## On the shear strain ε_xz required for a given energy above the undeformed crystal of WSi2 (I4/mmm)

This problem asks for the shear strain ε_xz that brings the energy above the undeformed crystal of WSi2 (I4/mmm) to 5.0 meV/atom, within 0.7 meV/atom. Each run is an LDA calculation in the unnamed plane-wave code. A run may be performed at each of the settings +0.29, +0.57, +0.86, +1.14, +1.43, +1.71 and +2 %, but at no other setting.

The first run, at +0.29 %, gives 0.3 meV/atom.
The current value is too low. It is known that the energy rises as the crystal is deformed further, so the search continues with +0.86 %, which yields 2.6 meV/atom.
The last step went in the right direction but not far enough, so the next run is made further on, at +1.14 %. It gives 4.6 meV/atom.
This result is acceptable within the tolerance, which ends the search.